Finding a crystal with a given surface energy among films with (11-20) faces

The aim was to find, among 13 films with (11-20) faces, a crystal with a surface energy of 1.5 J/m² within 0.1 J/m². Calculations used PET-OMAD-S+D3(BJ) in UPET, one candidate after another. Earlier calculations give the mean nearest-neighbour distance of every candidate. These values are listed below.

```
candidate        crystal structure   film  mean nearest-neighbour distance (Å)
ZnS(11-20)                wurtzite  5.7 Å                                 2.26
In2S3(11-20)                   R-3  9.7 Å                                 2.46
CuScO2(11-20)                 R-3m  9.6 Å                                 1.86
GaInSbAs(11-20)               P3m1  8.6 Å                                 2.52
GaInN2(11-20)                 P3m1  5.1 Å                                 1.94
Al5As2P3(11-20)                R3m  3.9 Å                                 2.33
Al2SbP(11-20)                  R3m  6.2 Å                                 2.41
GaAlSb2(11-20)                 R3m  6.5 Å                                 2.63
InN(11-20)                wurtzite  3.6 Å                                 2.05
Al2InP3(11-20)                P3m1  6.0 Å                                 2.36
AlBN2(11-20)                  P3m1  5.7 Å                                 1.54
In2AsP(11-20)                  R3m  8.5 Å                                 2.55
YScInN3(11-20)                P3m1  6.7 Å                                 2.14
```

We guided the choice by a trend seen in earlier results for films with (11-20) faces. Those with a larger mean nearest-neighbour distance mostly show a lower surface energy.

Al2SbP(11-20) was calculated first. It gives 1.0 J/m². To raise the result, we chose InN(11-20), whose mean nearest-neighbour distance is smaller (2.05 Å). This gives 1.5 J/m². This crystal meets the target of 1.5 J/m², and the search ends.